**Screening of films with (001) faces for a chosen value of the ionisation energy**

I ask which of 12 films with (001) faces has an ionisation energy of 7.382 eV, within 0.100 eV, and calculate the ionisation energy one candidate at a time with PBE in GPAW. Earlier calculations give the mean nearest-neighbour distance for each candidate, as summarised below.

| candidate | crystal structure | film | mean nearest-neighbour distance (Å) |
|---|---|---|---|
| SrI2(001) | Pnma | 17.0 Å | 3.256 |
| NbNO(001) | P2_1/c | 5.1 Å | 1.891 |
| ZnO(001) | rock salt | 6.5 Å | 2.145 |
| KNa2AuO2(001) | Pnnm | 5.9 Å | 2.233 |
| MgGeO3(001) | C2/c | 5.1 Å | 1.813 |
| SnS2(001) | Fd-3m | 10.6 Å | 2.546 |
| Sr2ZrHfO6(001) | P2_1/c | 8.8 Å | 2.122 |
| YN(001) | rock salt | 9.8 Å | 2.346 |
| MgTi2O5(001) | Cmcm | 10.1 Å | 1.855 |
| ScN(001) | rock salt | 4.5 Å | 2.132 |
| ZrSiO4(001) | I4_1/a | 8.0 Å | 1.750 |
| InAs(001) | Pa-3 | 11.3 Å | 2.628 |

Earlier results for films with (001) faces show that those with a larger mean nearest-neighbour distance mostly have a lower ionisation energy. I use this trend to guide the choice of the next candidate. I begin with SrI2(001) and find an ionisation energy of 5.917 eV. Too low. A crystal with a smaller mean nearest-neighbour distance comes next, namely InAs(001) at 2.628 Å, which gives 4.752 eV. The value for InAs(001) runs against the expected trend, so I cannot rely on the mean nearest-neighbour distance alone. Since the value is too low, the next candidate should have a smaller mean nearest-neighbour distance. I take MgGeO3(001) (1.813 Å), which yields 6.351 eV. With the result below the target, I move to ZrSiO4(001), whose mean nearest-neighbour distance of 1.750 Å is smaller. The calculation gives 7.367 eV. This crystal matches the target of 7.382 eV within the tolerance, so it is the one I was looking for. The search took four runs.